Target band gap for ZnCdSe2 (Cm) and the thickness of a film with (010) faces that yields it

Search for ZnCdSe2 (Cm): at what thickness of a film with (010) faces is the band gap equal to 2.422 eV, within 0.040 eV? Each run is a PBE calculation in VASP. Structures were relaxed with PBEsol before these calculations. Runs are available only at 4.1, 6.2, 8.3 and 10.3 Å.

Run 1 at 8.3 Å gives 1.806 eV. The result is too low. One point does not give a direction. So the next run is at 10.3 Å, giving 1.649 eV. Wrong direction. So the next run is at 6.2 Å, on the other side. Result: 1.966 eV. The last step went the right way, but not far enough. The next run is at 4.1 Å, further on. It gives 2.413 eV. This is within the tolerance. The search ends.